This page records a search among 8 crystals of three elements for a mean nearest-neighbour distance of 2.94 Å, with a tolerance of 0.02 Å. Each candidate is calculated in turn with HSE06+D3 in VASP.

The following table lists the candidates together with their mean atomic mass, known beforehand.

```
candidate  structure  mean atomic mass (u)
Bi2TeSe2        R-3m                140.70
ZrHfS4          P2/m                 66.33
AlSbI6          C2/m                113.77
In2TeSe        P-3m1                109.05
Zr2Se3S        P-3m1                 75.24
P8Se11S           P1                 57.43
MgGa2Se4        R-3m                 68.52
La2Te2S         R-3m                113.02
```

The choice is guided by earlier results for crystals of three elements, in which candidates with a higher mean atomic mass mostly have a larger mean nearest-neighbour distance.

The search begins with ZrHfS4, giving 2.54 Å. This is below the target, so we move to a crystal with a higher mean atomic mass, namely In2TeSe (109.05 u), which gives 2.74 Å. The result is too low. Choosing a higher mean atomic mass, we take Bi2TeSe2, whose mean atomic mass is 140.70 u, and get 2.93 Å. That matches the target of 2.94 Å, and the search stops after three runs.